This memo covers a search through 14 crystals of space group P6/mmm for a mean nearest-neighbour distance of 1.9705 Å, with a tolerance of 0.0500 Å. I run PBEsol calculations in GPAW on one candidate at a time. The mean atomic mass is already known for every candidate and is listed below.

| candidate | mean atomic mass (u) |
|---|---|
| Mg2CrB6 | 18.4 |
| RbAu5 | 178.4 |
| BaLaAl4 | 64.0 |
| KAu5 | 170.7 |
| NaAu5 | 168.0 |
| LiC6 | 11.3 |
| In | 114.8 |
| InCu2 | 80.6 |
| InBi2 | 177.6 |
| CaSi2 | 32.1 |
| SrZrRu6Si4 | 74.8 |
| LaPd2Si3 | 72.7 |
| SrCu5 | 67.6 |
| NaLaPt10 | 176.1 |

I picked the candidate using earlier results for crystals of space group P6/mmm, where the mean nearest-neighbour distance is mostly larger when the mean atomic mass is higher.

Starting with RbAu5, I obtain a mean nearest-neighbour distance of 2.8826 Å. Above the target, so next comes BaLaAl4, whose mean atomic mass is lower at 64.0 u. It gives 2.9617 Å. With BaLaAl4 the result moved away from the target. So mean atomic mass alone does not settle it, and I continue. Since the result is above the target, I picked a crystal with a lower mean atomic mass: LiC6, at 11.3 u. It gives 1.5612 Å. The straight line through the last two results meets the target near a mean atomic mass of 26.7 u, so I ran CaSi2, whose mean atomic mass of 32.1 u is the closest left. It gives 2.6088 Å. A straight line through the last two results puts the target at a mean atomic mass of about 19.4 u. Of the remaining candidates, Mg2CrB6 comes nearest (18.4 u), and it gives 1.9541 Å. That settles it: Mg2CrB6 gives 1.9541 Å, which meets the target. Total: five runs.